## Adjusting the mean nearest-neighbour distance of AlCuO2 (R-3m) by share of Al replaced by La

The aim is to find the share of Al replaced by La at which the mean nearest-neighbour distance of AlCuO2 (R-3m) reaches 1.88 Å, within 0.01 Å. This is determined by calculations with r2SCAN in VASP. The set of admissible settings is restricted to 0, 33.3, 66.7 and 100 %.

An initial calculation at 33.3 % yields 1.90 Å. This is too high. Since a single run does not show in which direction to move, a second run is made at 100 %, giving 1.96 Å. The straight line through the two latest results crosses the target at about 11 %. Accordingly, the next run is made at 0 %, the closest available setting. It gives 1.88 Å. As this lies within the tolerance, the search terminates here.

All runs discussed in this section are collected in the following table, ordered as they were made.

```
share replaced (%)  mean nearest-neighbour distance (Å)
33.3                                               1.90
100                                                1.96
0                                                  1.88
```